We searched 10 crystals that contain bismuth for one with an effective electron mass of 0.479 mₑ, within 0.020 mₑ, computing the effective electron mass of each candidate in turn with r2SCAN+rVV10 in VASP 6.6.1. Each structure was first relaxed with PBE+D3(BJ), and these calculations started from the result. The band gap of every candidate is available from earlier calculations and is collected here.

| candidate | band gap (eV) |
|---|---|
| InBi2SbSe6 (R3m) | 0.5 |
| BiSbSe2I2 (Pmc2_1) | 1.7 |
| BiSCl (Pnma) | 2.1 |
| InBi2SbS6 (R3m) | 0.8 |
| BiSb3S6 (R3m) | 0.4 |
| BiSb3Te2Se4 (Pm) | 0.4 |
| Bi3Sb4AsTe6Se6 (Pm) | 0.3 |
| Bi2TeSe2 (R-3m) | 0.8 |
| CuBiI2Br2 (P2/m) | 0.5 |
| Y2Bi2Te3Se3 (Cm) | 1.1 |

Earlier results for crystals that contain bismuth show that those with a larger band gap mostly have a larger effective electron mass, which guides the choice among these candidates.

1. We started with BiSCl, which gives 0.732 mₑ.
2. This is too high, so we turned to a crystal with a smaller band gap: InBi2SbS6, whose band gap is 0.8 eV, gives 0.244 mₑ.
3. This is too low, so we turned to a crystal with a larger band gap: BiSbSe2I2, whose band gap is 1.7 eV, gives 0.288 mₑ.

Taken together, the results so far and the rule guiding the search place the wanted crystal at a band gap between 1.7 eV and 2.1 eV, but none of the remaining untried candidates falls in that range. The closest result was that of BiSbSe2I2, at 0.288 mₑ, so the search ends here after three runs without a match.